We determine the pressure for which the minimum direct gap of Si3N4 (P6_3/m) equals 4.622 eV within 0.006 eV, and we do so by running optB88-vdW calculations in CP2K. Before these calculations, we relax the crystal structures with PBEsol. For this question, the available settings are 0, 3, 6 and 9 GPa, and we cannot compute any values in between.

We begin with a run at 0 GPa, which gives 4.581 eV. I start at one end of the range, and the result falls short. This leaves settings on one side only. With 6 GPa, the value becomes 4.662 eV.

A linear estimate from the last two points puts the target at about 3.0 GPa. The closest setting available is 3 GPa, and it yields 4.623 eV. The search stops here, with three runs in total, because this value matches 4.622 eV closely enough.